Biaxial strain in the (0001) plane and the volume per atom of AlBAsN (R3m)

We seek the biaxial strain in the (0001) plane at which AlBAsN (R3m) has a volume per atom of 11.924 Å³, within 0.020 Å³. The answer comes from PBEsol calculations in Quantum ESPRESSO 7.5. Only the settings -2.25, -1.5, -0.75 and 0 % are available for runs.

A first run at 0 % gives 12.398 Å³. A value that is too high calls for a change of setting. Since stretching a crystal usually gives it more volume, the change went toward -1.5 %. This gave 12.084 Å³. The last two runs define a straight line. It meets the target near -2.26 %. The nearest setting we can use is -2.25 %, which gives 11.934 Å³. The run at -2.25 % gives 11.934 Å³, close enough to 11.924 Å³. In total, three runs were needed.